# Target band gap of MgZnO2 (P3m1): scan over strain along [0001] under uniaxial stress

We searched for the strain along [0001] under uniaxial stress that brought the band gap of MgZnO2 (P3m1) to 1.92 eV, within 0.01 eV, using revPBE calculations in ABINIT. The crystal structures had been relaxed beforehand with PBEsol. Runs were limited to -3, -1.5, 0, +1.5 and +3 %, and the answer was sought among these settings only.

Starting at 0 %, the calculation returned 1.88 eV. Because the value was too low and one run could not tell the direction, the next run was placed at +3 %. It gave 1.82 eV.

Drawing a straight line through the last two results gave about -2.0 % for the target. The run at -1.5 %, the nearest possible setting, gave 1.90 eV. A straight line through the last two runs reached the target at about -2.6 %. The nearest available setting was -3 %, which gave 1.92 eV. The value fell within the tolerance around the target of 1.92 eV, which ended the search.